**A step-by-step search among crystals that contain molybdenum for a target mean nearest-neighbour distance**

Here is our question. Which of 16 crystals that contain molybdenum has a mean nearest-neighbour distance of 2.73 Å, within 0.01 Å? We calculate the mean nearest-neighbour distance for one candidate at a time, using rev-vdW-DF2 in Quantum ESPRESSO 7.5. The table below lists the mean atomic mass of every candidate. These values are already known.

```json
[
  {"candidate": "MoAsI (P-6m2)", "mean atomic mass (u)": 99.3},
  {"candidate": "TiMoTe3Se (P3m1)", "mean atomic mass (u)": 100.9},
  {"candidate": "ReMoTe4 (P-6m2)", "mean atomic mass (u)": 132.1},
  {"candidate": "ReMoS4 (Pmmn)", "mean atomic mass (u)": 68.4},
  {"candidate": "W2MoSnS8 (P-6m2)", "mean atomic mass (u)": 69.9},
  {"candidate": "TaWMo2Se8 (P3m1)", "mean atomic mass (u)": 99.0},
  {"candidate": "TaNbMo2 (P4/mmm)", "mean atomic mass (u)": 116.4},
  {"candidate": "MoCl2O2 (Pmc2_1)", "mean atomic mass (u)": 39.8},
  {"candidate": "PtMoS4 (P2/m)", "mean atomic mass (u)": 69.9},
  {"candidate": "Ti3MoTe4Se4 (P3m1)", "mean atomic mass (u)": 88.8},
  {"candidate": "WMo2Te4Se2 (P3m1)", "mean atomic mass (u)": 116.0},
  {"candidate": "WMo3Te8 (Imm2)", "mean atomic mass (u)": 124.4},
  {"candidate": "W3MoTeSe7 (P3m1)", "mean atomic mass (u)": 110.7},
  {"candidate": "PtMoTe3Se (P3m1)", "mean atomic mass (u)": 125.5},
  {"candidate": "Mo4Te5SeS2 (Cm)", "mean atomic mass (u)": 97.1},
  {"candidate": "WMoS4 (P-6m2)", "mean atomic mass (u)": 68.0}
]
```

The mean atomic mass is a good guide here. For crystals that contain molybdenum, earlier results show that a higher mean atomic mass mostly means a larger mean nearest-neighbour distance. We choose candidates with this in mind.

1. The first candidate is PtMoS4. Its mean nearest-neighbour distance comes out as 2.42 Å.
2. This result is too low. So we pick a crystal with a higher mean atomic mass. We choose W3MoTeSe7, whose mean atomic mass is 110.7 u. It gives 2.56 Å.
3. The result is below what we want. We turn to ReMoTe4, which has a higher mean atomic mass of 132.1 u. Its calculation gives 2.73 Å.

Here we have found the crystal we were looking for. No more candidates need checking.